Which of 10 crystals that contain gallium has a net spin moment per atom of 1.6 μB, within 0.1 μB? We calculated the net spin moment per atom one candidate at a time with PBE in GPAW. From earlier calculations, the candidates have the following values of volume per atom.

| candidate | volume per atom (Å³) |
|---|---|
| Mn3GaFe3Bi (P-6m2) | 13.58 |
| MnGa2Mo (P2_1/m) | 14.66 |
| GaInCo2Cu2 (P-6m2) | 13.59 |
| GaFe6Sn (P-6m2) | 13.07 |
| GaFe3 (Fm-3m) | 12.07 |
| CrGa8W (C2/m) | 15.87 |
| GaRu3 (P6_3/mmc) | 14.01 |
| V3Ga (P6_3/mmc) | 13.98 |
| MnGaNiPt (F-43m) | 13.79 |
| MnGaNiAg (P4mm) | 14.12 |

Since crystals that contain gallium with a larger volume per atom have mostly shown a smaller net spin moment per atom in earlier results, the candidates are chosen with this in mind.

For GaRu3, the first candidate, the net spin moment per atom is 0.2 μB.

Too low, so a smaller volume per atom was needed next. GaFe3, with a volume per atom of 12.07 Å³, yields 1.6 μB.

This lies within the tolerance around the target of 1.6 μB, so this crystal is the one sought, found after two runs.